Which of 10 films with (010) faces has an ionisation energy of 7.29 eV, within 0.10 eV? To find out, we run PBE calculations in CP2K, one candidate per run.

Here is the band gap for every candidate, taken from earlier calculations:

```
candidate       crystal structure              film  band gap (eV)
Sc3AlInN5(010)               Imm2             9.0 Å            1.2
Al2GaP3(010)                 Imm2             5.8 Å            0.6
Ga2Se3(010)                    Cc            18.0 Å            1.2
SnSiO4(010)                  Cmmm            13.0 Å            1.4
Si2Ge3Sn(010)                Imm2  12.1 Å, H-capped            0.6
Sc3AlN4(010)                 C2/m             6.2 Å            1.1
ZrWN2O2(010)                   Pc            15.3 Å            1.7
SiGeO4(010)                  Cmmm             9.2 Å            1.7
ZrTi3O8(010)                 Cmmm            10.0 Å            1.5
KCdCl3(010)                  Pnma             6.1 Å            3.6
```

Going by earlier results for films with (010) faces, those whose band gap is larger mostly have an ionisation energy that is higher. That steers the next pick. Our first calculation is for ZrWN2O2(010), which comes to 6.75 eV. The result lies below the target. The next candidate therefore has a larger band gap, namely KCdCl3(010) at 3.6 eV, and gives 7.25 eV. So the search is over, since this crystal is the one being looked for.